# Shear strain between [001] and [010] required for a target mean nearest-neighbour distance in NiPdPtRu (Pmmm)

This section determines the shear strain between [001] and [010] for which NiPdPtRu (Pmmm) has a mean nearest-neighbour distance of 2.6081 Å, with a tolerance of 0.0030 Å. The calculations were done with Quantum ESPRESSO 7.5 at the PBEsol level. Settings other than 0, +1.5, +3 and +4.5 % cannot be run.

The search starts at 0 %, with a result of 2.6614 Å.

Run 1 was made at an extreme setting. Its result exceeds the target, which leaves the settings on one side as the only candidates. +1.5 % follows and yields 2.6469 Å.

A straight line through the last two runs reaches the target at about +5.5 %. The nearest available setting is +4.5 %, which gives 2.6069 Å.

The result is within the tolerance, so no further runs are needed. Total: three runs.